The target is a lattice parameter a of 5.849 Å, within 0.080 Å. The candidates are 12 crystals with the rock-salt structure. Each run uses PBEsol+D3(BJ) in the unnamed code on one candidate. Each candidate appears below with its known mean atomic mass.

```
candidate,mean atomic mass (u)
SnTe,123.16
LaBi,173.94
LaSe,108.94
PbS,119.63
SnSe,98.84
HgS,116.33
TaC,96.48
NaCl,29.22
NiO,37.35
HfC,95.25
ScS,38.51
CsBr,106.41
```

Among crystals with the rock-salt structure, a higher mean atomic mass mostly goes with a larger lattice parameter a. The search uses this to pick candidates.

1. The search starts with NiO. The result is 4.106 Å.
2. Too low a value calls for a higher mean atomic mass. The next candidate is PbS, at 119.63 u. The result is 5.831 Å.

The target of 5.849 Å is reached within the tolerance. This crystal is the answer, found after two runs.